To find the biaxial strain in the (0001) plane at which NbMoN2 (P-3m1) has a volume per atom of 10.1 Å³ (within 0.1 Å³), I ran a series of PET-MAD-S 1.6 calculations with UPET. The choice is restricted to -2, -1, 0, +1 and +2 %, since those are the only settings at which runs can be made.

A first calculation at 0 % comes out at 10.4 Å³.

The value so far is too high, and since stretching a crystal usually gives it more volume, the next setting to try is -1 %, which gives 10.3 Å³.

Following a linear estimate based on the last two runs, the target lies near -3.0 %. The nearest available choice, -2 %, gives 10.1 Å³.

So -2 % is the answer, giving 10.1 Å³, and the search needed three runs.